For Ir (fcc), we search for the pressure at which the Fermi velocity equals 8.14 ×10⁵ m/s within 0.01 ×10⁵ m/s. All runs use PBE in FLEUR MaX-R8.1. A relaxation with PBEsol provides the crystal structures used here. The set of possible settings consists of 0, 2.5, 5 and 10 GPa and nothing in between.

The first run, at 0 GPa, gives 8.00 ×10⁵ m/s.

We start at the end of the available settings, and the value comes out too low. The remaining settings all lie on one side, so we take 2.5 GPa next and find 8.07 ×10⁵ m/s.

The linear estimate from the last two runs points to about 5.0 GPa. We run at 5 GPa, the closest available setting, and obtain 8.14 ×10⁵ m/s.

The result meets the target 8.14 ×10⁵ m/s within the tolerance, and we stop here after three runs.